# Strain along [001] under uniaxial stress and the volume per atom of Ta2WMo2 (Fmmm): locating a target value

Exercise: at which strain along [001] under uniaxial stress does the volume per atom of Ta2WMo2 (Fmmm) reach 16.314 Å³, within 0.008 Å³? We answer this with calculations using PBEsol in VASP. A calculation is possible at -1.6, -0.8, 0, +0.8 and +1.6 %, but at no other setting.

At -1.6 %, the first calculation gives 16.145 Å³. We have a value that is too low. It is known that stretching a crystal usually gives it more volume. This points to -0.8 % as the next setting. That run gives 16.185 Å³. A straight line through the last two runs reaches the target at about +1.78 %. The nearest setting available is +1.6 %. It gives 16.311 Å³. This value is close enough to the target of 16.314 Å³. The search stops here.